### Finding the pressure that gives In2TeS (R-3m) a chosen Fermi velocity

At what pressure does the Fermi velocity of In2TeS (R-3m) reach 7.633 ×10⁵ m/s, within 0.010 ×10⁵ m/s? We answer this with calculations using PBEsol in GPAW 26.7.0. Only the following settings are available for runs: 0, 0.5, 1 and 1.5 GPa.

The run at 0 GPa comes first and gives 7.560 ×10⁵ m/s.

An initial calculation at the limit of the range gave a value below the target. Only settings in one direction are therefore left, and 0.5 GPa follows with 7.638 ×10⁵ m/s. This result is close enough to the target of 7.633 ×10⁵ m/s, and we stop here after two runs.